Matching a set surface energy: survey of films that contain vanadium

Which of 12 films that contain vanadium has a surface energy of 1.1 J/m², within 0.1 J/m²? Candidates are calculated one by one, using PBEsol in Quantum ESPRESSO.

Values of mean nearest-neighbour distance from earlier calculations are available for all candidates and are given here.

```
candidate     crystal structure    film  mean nearest-neighbour distance (Å)
VWMoSi6(100)               Fmm2   9.0 Å                                2.521
TiVS2(010)               Pmc2_1  17.4 Å                                2.326
TiTaVC3(110)               I4mm   8.6 Å                                2.046
MgV2O6(010)                C2/m   5.2 Å                                1.721
YVRu2(110)               P4/mmm   8.7 Å                                2.543
Ti2VN3(001)              I4/mmm  12.5 Å                                2.021
Ti4VN5(001)                Immm   7.4 Å                                2.002
VGeO4(100)                 Cmmm   9.5 Å                                1.841
Ta2VC3(001)                Immm   9.2 Å                                2.108
Zr2VCN2(010)               Imm2   6.7 Å                                2.137
NaVO3(001)                 C2/c  11.1 Å                                1.807
VGe2B(11-20)               P3m1   7.2 Å                                2.103
```

For films that contain vanadium, previous results indicate that the surface energy is mostly higher where the mean nearest-neighbour distance is larger. The choice of the next candidate follows this trend. First candidate: MgV2O6(010), giving a surface energy of 0.4 J/m². The value falls short of the target. We therefore moved to VGeO4(100), whose mean nearest-neighbour distance is larger at 1.841 Å, and obtained 1.1 J/m². That identifies the crystal sought. The search is complete after two runs.